For GaAuTe2 (R3m), we searched for the share of Ga replaced by Al at which the lattice parameter a equals 7.7371 Å to within 0.0005 Å, using PET-MAD-S 1.6 as implemented in UPET. Runs could be performed only at 0, 33.3, 66.7 and 100 %.

We started at 33.3 %, which gives 7.7282 Å. This lies below the target. To learn in which direction the value changes, a second run was made at 66.7 %, giving 7.7317 Å. The value approached the target without reaching it, so the next run is further along, at 100 %. This yields 7.7369 Å. This value is close enough to the target of 7.7371 Å, and no further runs are needed.